Calculations with PBE0 in VASP determine the pressure that brings the minimum direct gap of BN (P-6m2) to 6.40 eV within 0.01 eV. Before these calculations, all structures were relaxed with rev-vdW-DF2. Only the settings 0, 1.5, 3 and 6 GPa are available for runs.

Starting at 0 GPa, the result is 6.59 eV.

The first run used the extreme setting, and its value was too high, so only settings on one side remain. Next is 1.5 GPa, giving 6.53 eV.

By a straight line through the last two runs, the target lies at about 4.8 GPa. Run at 6 GPa, the nearest available: 6.40 eV.

The search is complete after three runs, as this result lies within tolerance.

The runs described above, in order:

```
pressure (GPa)  minimum direct gap (eV)
0                                  6.59
1.5                                6.53
6                                  6.40
```